This search sought the pressure giving Sc3GaO6 (R3) a band gap of 4.433 eV, within 0.008 eV. All runs used PBE with SIESTA 5.4.2. All structures were taken from prior relaxations with LDA. Runs were possible only at 0, 4, 8 and 12 GPa.

The first run, at 12 GPa, gave 4.594 eV. The search opened at an extreme setting. The value there exceeded the target, so the next run moved inward to 4 GPa, which yielded 4.495 eV.

A straight line through the last two runs reached the target at about -1.0 GPa. The nearest available setting, 0 GPa, gave 4.432 eV. As this lay within the tolerance, the search stopped here, having used three runs.